We have been determining, by calculation with PET-OMat-S in UPET 0.3.1, which biaxial strain in the (001) plane gives Fe2Ni3Pd3 (Pm) an in-plane stress of 1.948 GPa to within 0.500 GPa. The set of settings we were able to run comprises -1.5, -0.75, +0.75 and +1.5 % and nothing else.

We began at +1.5 % and obtained 4.182 GPa. The value obtained so far was too high, and since more stretching needs more tensile stress, the search moved to +0.75 %, which gave 2.202 GPa. The result matches the target of 1.948 GPa within the tolerance, and with two runs made the search was finished.